### Which of the crystals of space group P-6 meets a set Young's modulus

Which of 12 crystals of space group P-6 has a Young's modulus of 59.2 GPa, within 6.0 GPa? We calculate the Young's modulus one candidate at a time with SevenNet-l3i5 in SevenNet.

The table below lists the formation energy for each candidate, as known from earlier calculations.

| candidate | formation energy (eV/atom) |
|---|---|
| ZnPd6BBi | -0.2821 |
| Fe3Rh3Si2Ge | -0.4496 |
| Ni3Pd3Si2Ge | -0.5875 |
| Mn3Ni3BiP2 | -0.2834 |
| HfCrN2 | -0.9437 |
| Ni2Pd2SiGe | -0.5520 |
| ZrCrN2 | -0.6289 |
| ZrTiO2 | -2.4925 |
| Ta2NbN3 | -1.1558 |
| Mn3Ni3AsP2 | -0.4956 |
| NbMoN2 | -0.7387 |
| Zr3Co3SiGe2 | -0.7217 |

The choice is guided by earlier results for crystals of space group P-6: where the formation energy is higher, the Young's modulus is mostly lower.

Starting from Fe3Rh3Si2Ge, the calculated Young's modulus is 110.6 GPa.

Too high. Moving to a higher formation energy, we try ZnPd6BBi (-0.2821 eV/atom) and get 42.3 GPa.

A linear estimate based on the last two results gives a formation energy of about -0.3235 eV/atom. Of the remaining crystals, Mn3Ni3BiP2 is closest at -0.2834 eV/atom, and its result is 60.3 GPa.

With this result, the crystal that was looked for is found after three runs.